The question is which pressure gives SrTe (rock salt) a mean nearest-neighbour distance of 3.327 Å, to within 0.003 Å, and it is answered by PBE calculations in GPAW 26.7.0. Here the available settings are 0, 0.5, 1 and 2 GPa, and results exist for no others.

A first calculation at 0 GPa yields 3.360 Å.

We know that pressure usually brings the atoms closer together. With the value so far too high, this tells us to continue with 0.5 GPa, and that run yields 3.344 Å.

Taking the last two runs as points on a straight line puts the target at roughly 1.03 GPa. Running at 1 GPa, as near to that as the settings allow, gives 3.328 Å.

This meets the target of 3.327 Å within the tolerance, which ends the search.